To find a density of 5.0 g/cm³ within 0.4 g/cm³ among 11 crystals of three elements, the candidates are calculated one by one with SevenNet-l3i5 in SevenNet. The mean atomic mass of each candidate is already known and is listed below.

| candidate | structure | mean atomic mass (u) |
|---|---|---|
| CoPt3Ge4 | Pm | 116.84 |
| WMo3N2 | Cm | 83.28 |
| Si16Ge3C | P1 | 33.96 |
| LiTi2O4 | spinel | 23.81 |
| B3As2N | P3m1 | 32.71 |
| LaAgO3 | cubic perovskite | 58.96 |
| Si3Ge3Sn2 | Cm | 67.45 |
| Ba2As2O5 | P2_1/c | 56.06 |
| Fe4Co3Ni | Pmm2 | 57.36 |
| SrMg4Ti | P-6m2 | 38.78 |
| SiCO4 | P-3m1 | 17.35 |

Within crystals of three elements, earlier results link a higher mean atomic mass to a higher density in most cases. The candidates are chosen accordingly.

1. First, Si16Ge3C is calculated, giving a density of 2.8 g/cm³.
2. The result lies below the target. The search therefore moves to Ba2As2O5, whose mean atomic mass is higher at 56.06 u, and obtains 5.0 g/cm³.

This crystal fulfils the condition, which concludes the search.